The question is at which biaxial strain in the (010) plane the mean nearest-neighbour distance of TiBr2F2 (Cmmm) equals 2.087 Å, to within 0.002 Å. It is answered by PET-OMAD-S+D3(BJ) calculations carried out in UPET 0.3.1. Runs are available only at the following settings: -2, -1, 0, +1 and +2 %.

The first run is made at +1 % and gives 2.118 Å. As stretching a crystal usually moves its atoms apart, a value that is too high indicates on which side to continue. The next run uses 0 % and yields 2.108 Å.

A straight line through the last two runs reaches the target at about -2.1 %. The nearest available setting is -2 %, which gives 2.087 Å. This meets the target within the tolerance, which concludes the search.